Exercise: finding a target shear modulus among crystals that contain antimony

Among 10 crystals that contain antimony, which one has a shear modulus of 20.7 GPa, to within 2.0 GPa? Each candidate is calculated in turn with MACE-MPA-0, using MACE. The following table gives the formation energy for each candidate, as found in earlier calculations.

```
candidate     structure  formation energy (eV/atom)
Cu3Au3Sn5Sb        P3m1                       -0.10
GaIn3Sb4          P-43m                       -0.13
Ta2NbSb            Ama2                       -0.17
Ga5SbAs2P2          R3m                       -0.31
Nb5SbO6          I4/mmm                       -1.80
Ga6BiSbAs4       Pmn2_1                       -0.23
Al2In3Sb4P          R3m                       -0.15
GeSnBiSb3Te8         Pm                       -0.07
Ga2In2SbAsP2       Pmm2                       -0.23
AlGa3Sb2As2        Amm2                       -0.25
```

In earlier results for crystals that contain antimony, crystals with a higher formation energy have usually had a lower shear modulus. The search makes use of this trend.

Our first candidate, Ga6BiSbAs4, gives 24.7 GPa.

The value lies above the target, and the next choice is therefore GaIn3Sb4, with a higher formation energy of -0.13 eV/atom. Its result is 19.1 GPa.

That matches the target of 20.7 GPa within the tolerance, and the search is complete after two runs.